**Finding the pressure that gives GaAg2 (P-62m) the wanted volume per atom**

So, for GaAg2 (P-62m), we're looking for the pressure where the volume per atom comes out at 15.205 Å³, within 0.030 Å³. Each run is an LDA calculation in CP2K 2026.2. Before guessing, remember that the setting can only be 0, 1.5, 3 and 6 GPa, because those are the runs we are able to do.

Our first run is at 0 GPa, and it returns 15.907 Å³. With the value too high, and given that pressure lowers the volume per atom, the next setting to try is 3 GPa. It gives 15.539 Å³.

Put a straight line through the last two results and it crosses the target around 5.7 GPa. The closest setting on offer is 6 GPa, which gives 15.218 Å³. That is within the tolerance, so we stop.